## Search for the biaxial strain in the (001) plane that gives Sr2HfTiO6 (Pmm2) a target density

The question is at which biaxial strain in the (001) plane the density of Sr2HfTiO6 (Pmm2) reaches 6.305 g/cm³, within 0.020 g/cm³. Calculations with PBEsol in VASP 6.6.1 answer it. Calculations can be performed at -2.4, -1.2, 0, +1.2 and +2.4 % and at no other setting.

The first run is made at -2.4 %. It gives 6.534 g/cm³.

Status: the value is too high. Known relation: stretching a crystal usually lowers its density. Next setting: -1.2 %. Result: 6.482 g/cm³.

A linear estimate from the last two runs gives about +2.9 %. The closest setting available is +2.4 %. The run there gives 6.195 g/cm³.

Drawing a straight line through the last two runs puts the target at about +1.0 %. The run is made at +1.2 %, as close as possible. It gives 6.301 g/cm³.

The condition is fulfilled. No further runs are needed.